From a set of 10 crystals of four elements, a crystal with a formation energy of -0.4212 eV/atom, allowing a deviation of 0.0300 eV/atom, is to be found. Each candidate is calculated individually in GPAW 26.7.0 at the PBE level. For all candidates, the mean atomic mass is available in advance, as listed below.

| candidate | mean atomic mass (u) |
|---|---|
| TiNbVN3 (C2/c) | 38.96 |
| Mg2CdSbCl3 (P4/mmm) | 55.59 |
| Zr3HfSi2N8 (Pm) | 44.31 |
| GaIn3Te2Se2 (F222) | 103.42 |
| Sn2Pb6Se7S (Imm2) | 129.09 |
| Nb7WCN5 (Amm2) | 65.44 |
| Al2GaBBi4 (P3m1) | 121.30 |
| Ba3Sr3Ge2S2 (P-4m2) | 88.42 |
| Ba2BiSbS6 (C2/m) | 79.78 |
| Cd3HgSeS3 (Pm) | 89.12 |

The choice of candidates is guided by earlier results for crystals of four elements, in which a higher mean atomic mass mostly goes with a higher formation energy.

The first candidate is TiNbVN3, for which a formation energy of -1.2107 eV/atom is obtained. This result is below the target, so a crystal with a higher mean atomic mass is taken next: Cd3HgSeS3, whose mean atomic mass is 89.12 u. It gives -0.5293 eV/atom. From the last two results, a linear estimate points to a mean atomic mass of roughly 97.08 u. Among those left, GaIn3Te2Se2 is closest with 103.42 u. It returns -0.3188 eV/atom. The search was concluded without a match after three runs. Based on the results obtained and the rule used to guide the search, the sought crystal is expected to have a mean atomic mass between 89.12 u and 103.42 u, but none of the untried candidates falls within this range. The closest result was obtained for GaIn3Te2Se2, with -0.3188 eV/atom.